Finding the biaxial strain in the (110) plane that gives Hf2Ti3CN4 (I4mm) a target volume per atom

The task is to find the biaxial strain in the (110) plane at which Hf2Ti3CN4 (I4mm) has a volume per atom of 9.98 Å³, to within 0.03 Å³. The volume per atom is calculated with PBEsol in VASP. We are restricted to runs at -3, -2, -1 and 0 %.

At 0 %, the first calculation gives 10.36 Å³.

The value so far is too high. Since stretching a crystal usually gives it more volume, the next setting to try is -2 %, which gives 10.04 Å³.

We are moving the right way but have not arrived yet, so we continue to -3 %. The result is 9.87 Å³.

The closest result is the one for -2 %, at 10.04 Å³, but it is still outside the tolerance. The target of 9.98 Å³ lies between the results for the neighbouring settings -3 % and -2 %, and a straight line between those two results reaches it at about -2.4 %.